For AuPd2 (Cmcm), the question is which pressure brings the volume per atom to 15.9 Å³, within 0.1 Å³. Runs with optB88-vdW in SIESTA settle it. We are restricted to the settings 0, 2, 4 and 8 GPa, since these are the only ones for which calculations can be run.

The search starts at 0 GPa, where the calculation gives 16.3 Å³. The value so far is too high. Since pressure lowers the volume per atom, the next setting lies on the side that corrects this, and it is 4 GPa. It gives 15.9 Å³. The target of 15.9 Å³ is thus met within the tolerance, and the search ends.